Share of Ge replaced by Si required for a target mean nearest-neighbour distance in Ge2N2O (Cmc2_1)

For Ge2N2O (Cmc2_1), the share of Ge replaced by Si is varied until the mean nearest-neighbour distance is within 0.0060 Å of 1.6997 Å. The runs use r2SCAN in GPAW. No runs can be made at settings other than 0, 25, 50, 75 and 100 %.

The search begins at 25 %, which gives 1.7356 Å. Too high so far. To find out which way to go, a second run is made at 75 %, with the result 1.6840 Å. Fitting a straight line to the last two results puts the target near 60 %. The run is made at 50 %, the nearest available setting, giving 1.6985 Å. The result lies close enough to the target of 1.6997 Å, so no further run is needed.